# Finding the biaxial strain in the (001) plane that gives LaP (rock salt) a chosen strain normal to the plane

This example asks at which biaxial strain in the (001) plane the strain normal to the plane of LaP (rock salt) equals -0.9 %, to within 0.1 %. We answer it by calculations in UPET 0.3.1 with PET-OMat-S. Calculations are available only at the following settings: -2.4, -1.2, +1.2 and +2.4 %.

At +1.2 %, the first calculation gives -0.4 %.

The value so far is too high. Since a crystal that is stretched in a plane usually gets thinner across it, the next setting should lie on the side this indicates, so we try +2.4 %. It gives -0.9 %. With this, the target of -0.9 % is met within the tolerance, and the search is complete.